Locating a given electron affinity among single layers

Out of 17 single layers, the search looks for one with an electron affinity of 4.34 eV ± 0.10 eV. Each candidate is calculated in turn with HSE06 in VASP. The geometries used here were obtained from an earlier relaxation with r2SCAN. The band gap of each candidate is known from earlier calculations and is listed below.

| candidate | band gap (eV) |
|---|---|
| CaMg4ZnCl12 | 6.5 |
| HfSn3S8 | 1.7 |
| Hf2SeS3 | 1.8 |
| PbSb2Te4 | 1.1 |
| TiS3 | 1.1 |
| Sc2Sn2S5 | 0.6 |
| ZrO2 | 6.1 |
| ZrSe2 | 1.3 |
| Pt2SnS6 | 2.4 |
| Mo2TeSe3 | 1.8 |
| GaIn3Te4 | 2.0 |
| BN | 5.6 |
| Pt2SnTe2Se2S2 | 1.9 |
| Hf3SnSe2S6 | 0.9 |
| Bi2Sb4Te3Se6 | 1.1 |
| ZrTiSn2S8 | 1.0 |
| B2SbN | 0.9 |

Earlier results for single layers show that those with a larger band gap mostly have a smaller electron affinity. This guides the choice of the next candidate.

1. For BN, the first crystal calculated, the electron affinity is 1.00 eV.
2. Too low, so the search moves to a smaller band gap. Sc2Sn2S5, with 0.6 eV, gives 5.26 eV.
3. On a straight line through the last two points, the target corresponds to a band gap of approximately 1.7 eV. The nearest remaining crystal, HfSn3S8 (1.7 eV), gives 5.57 eV.
4. HfSn3S8 moved the result away from the target, showing that the band gap is not all that matters. To bring the result down, a crystal with a larger band gap is chosen, namely Pt2SnS6 at 2.4 eV, and it yields 4.41 eV.

The search therefore ends with this crystal, having required four runs in total.